Searching crystals that contain indium for a target formation energy

Among 14 crystals that contain indium, we want one whose formation energy comes to −1.64 eV/atom, within 0.07 eV/atom. Calculations run one candidate at a time with PBE in VASP. From earlier calculations, the mean nearest-neighbour distance is already known for every candidate:

```
candidate           mean nearest-neighbour distance (Å)
AlInAg2O4 (P-1)                                    2.03
AlIn6P7 (R3m)                                      2.53
In2AgAuPd2 (P-6m2)                                 2.75
GaIn3As3P (Amm2)                                   2.54
Ga2InBi3 (P3m1)                                    2.82
Al3In2SbAs4 (Cm)                                   2.54
GaInSnO5 (P2/m)                                    1.98
In2SbP (P3m1)                                      2.66
ZrTiInN (P-6m2)                                    2.40
K4InAgH8 (Cmmm)                                    2.10
ScIn3O6 (P-3m1)                                    2.14
In2SbAs (P3m1)                                     2.73
MgIn (P4/mmm)                                      3.19
Ga4In6Sb3AsP6 (Pm)                                 2.55
```

For crystals that contain indium, earlier calculations suggest that the mean nearest-neighbour distance and the formation energy tend to rise together: a larger mean nearest-neighbour distance mostly means a higher formation energy. That guides which candidate to try. The search begins with Ga2InBi3. Its formation energy is 0.02 eV/atom. The value lies above the target, and GaInSnO5, whose mean nearest-neighbour distance of 1.98 Å is smaller, is tried next. The result is −1.68 eV/atom. With that, the crystal we were after is found, after two runs.